# Setting the density of Ga4Ni3Pt (R3) through the choice of biaxial strain in the (0001) plane

For Ga4Ni3Pt (R3), the biaxial strain in the (0001) plane giving a density of 9.873 g/cm³ within 0.007 g/cm³ is located with PBE calculations in Quantum ESPRESSO. Computations were restricted to 0, +0.5, +1 and +1.5 %.

The first run, at 0 %, gives 10.018 g/cm³.

The result is too high. It is known that stretching a crystal usually lowers its density, which points to +0.5 %. The run at +0.5 % gives 9.970 g/cm³.

A linear estimate from the last two runs puts the target at about +1.51 %. The nearest setting available is +1.5 %, which gives 9.871 g/cm³.

This lies within tolerance, so the search stops after three runs.